For VWN2 (Pmm2), we vary the strain along [001] under uniaxial stress and calculate the volume per atom with PBE in SIESTA until it meets 9.537 Å³, within 0.007 Å³. We can run calculations only at -2.4, -1.6, -0.8 and 0 %.

We start at 0 % and obtain 9.580 Å³. The current result is too high, and stretching a crystal usually gives it more volume. The next run therefore uses -1.6 % and yields 9.488 Å³. The last two runs, joined by a straight line, point to roughly -0.75 %. At -0.8 %, the nearest available setting, the result is 9.534 Å³. The target of 9.537 Å³ is met within the tolerance, so no further run is needed.